In this exercise, we look for the biaxial strain in the (001) plane at which Ge2SiN4 (P2_1/m) has an in-plane stress of 4.8 GPa, to within 0.5 GPa. The calculations use SevenNet-l3i5 in SevenNet. The settings you can choose from are -1.5, -0.75, +0.75 and +1.5 %, and nothing in between can be run.

Our first run is at -1.5 %. The result is -5.2 GPa.
The current value is too low. We know that more stretching needs more tensile stress. That points to +0.75 % as the next setting, and it gives 2.4 GPa.
A straight line through the last two runs reaches the target at about +1.46 %. The nearest available setting is +1.5 %, which gives 4.8 GPa.
The result is within the tolerance, and the search is finished after three runs.